Among 11 crystals that contain indium, one with a minimum direct gap of 0.363 eV, within 0.060 eV, is sought. Calculations use PBE in Quantum ESPRESSO 7.5, for one candidate at a time.

Earlier calculations give the formation energy of each candidate. The table lists these values.

| candidate | structure | formation energy (eV/atom) |
|---|---|---|
| AlInAsP | Pmm2 | -0.378 |
| AlInCu2O4 | Imm2 | -1.526 |
| NbInO4 | P2/c | -2.210 |
| ScInN2 | P-4m2 | -0.756 |
| AlIn3As2P2 | Amm2 | -0.297 |
| Sc4InB2N7 | Cm | -0.966 |
| ScGa2In3N6 | P3m1 | -0.324 |
| Al3InAsP3 | Pmm2 | -0.489 |
| Sc2Ga3InN6 | P3m1 | -0.542 |
| Al2GaIn2N5 | R3m | -0.506 |
| AlIn4P5 | R3m | -0.298 |

The choice follows a trend seen in earlier results for crystals that contain indium. Those with a higher formation energy mostly have a smaller minimum direct gap.

1. We start with NbInO4. The calculated minimum direct gap is 3.300 eV.
2. Since the result is too high, AlIn3As2P2 comes next. Its formation energy of -0.297 eV/atom is higher. The calculation gives 0.378 eV.

This is the answer. AlIn3As2P2 reaches 0.378 eV and meets the target after two runs.